# Determination of the pressure at which Ta6NbC7 (R-3m) attains a specified lattice parameter c

This record addresses the following question: at which pressure does the lattice parameter c of Ta6NbC7 (R-3m) reach 53.88 Å, within 0.03 Å? The answer is determined by calculations with r2SCAN in VASP. Calculations are available only at the following settings: 0, 3, 6, 9 and 12 GPa.

Starting at 0 GPa, the value obtained is 54.19 Å.

As pressure usually shortens the lattice parameters, and the value obtained so far was too high, the search continued with 3 GPa. The result was 54.03 Å.

On a straight line through the last two results, the target lies at approximately 5.8 GPa. At 6 GPa, the closest available setting, the value is 53.88 Å.

This value lies within the tolerance of the target, and the search stops after three runs.